At which pressure does the lattice parameter a of SrPbP (P-6m2) come to 4.83 Å, within 0.01 Å? Calculations with PBE in VASP are used to answer this. Calculations are available only at the following settings: 0, 2, 4 and 6 GPa.

Run 1 is made at 0 GPa and gives 4.88 Å. It is known that pressure usually shortens the lattice parameters. As the value was too high, the search moved to 4 GPa, and the result was 4.79 Å.

A linear estimate based on the last two runs points to about 2.2 GPa, and the nearest available setting, 2 GPa, yields 4.83 Å. The result agrees with the target of 4.83 Å within the tolerance, so no further runs were made.